For LaTiO3 (cubic perovskite), the question is which biaxial strain in the (001) plane brings the in-plane stress to -4.626 GPa, within 0.900 GPa. Runs with r2SCAN in VASP 6.6.1 settle it. Only a discrete set of settings can be examined here, namely -2.4, -1.2, +1.2 and +2.4 %.

We begin at +2.4 % and obtain 7.732 GPa. The value so far is too high. Since more stretching needs more tensile stress, the next setting lies on the side that corrects this, and it is +1.2 %. It gives 3.897 GPa. A straight line through the last two runs reaches the target at about -1.5 %. The nearest setting available is -1.2 %, which gives -4.365 GPa. With this result inside the tolerance, the search is complete. It took three runs.